### Band gap screening across crystals of space group Pc

Question: which of 11 crystals of space group Pc has a band gap of 1.27 eV, within 0.10 eV? Band gap was calculated one candidate at a time with LDA in VASP. Known formation energies from earlier calculations, per candidate:

```
candidate	formation energy (eV/atom)
ScTaO4	-3.6000
SnSiO4	-2.3674
Zn2SiGeN4	-0.8152
AlGa3Sb4	-0.1208
SiSeS	-0.5525
In4As3P	-0.2030
SrCaZnWO6	-2.8493
Os2P2NF	-0.4268
GeSeS	-0.2919
Os2P2NCl	-0.0939
ZrTiO4	-3.6646
```

The choice is guided by earlier results for crystals of space group Pc, where a higher formation energy mostly came with a smaller band gap.

1. I started with In4As3P. Result: 0.00 eV.
2. The result is too low. SnSiO4, whose formation energy is −2.3674 eV/atom and so lower, gives 2.67 eV.
3. From a straight-line estimate the target should lie at a formation energy of about −1.2325 eV/atom. Next is Zn2SiGeN4 (−0.8152 eV/atom), giving 2.91 eV.
4. Zn2SiGeN4 goes the wrong way relative to the trend. Formation energy alone does not decide the outcome. Since the value is too high, a higher formation energy is needed. GeSeS, with −0.2919 eV/atom, gives 1.29 eV.

That is close enough to 1.27 eV to be within the tolerance, so this crystal is the one sought.